The aim was a mean nearest-neighbour distance of 2.297 Å for Co5Pd3Si8 (Cm), to within 0.001 Å, by adjusting the strain along [100] under uniaxial stress. The calculations used MACE-MPA-0 in MACE 0.3.16. No settings other than 0, +1, +2 and +3 % can be used for the runs.

At 0 %, the calculation gives 2.295 Å.

At this point the result is too low. It is known that stretching a crystal usually moves its atoms apart, so the search moves to +1 %. This gives 2.297 Å.

This meets the target within the tolerance. The search is complete after two runs.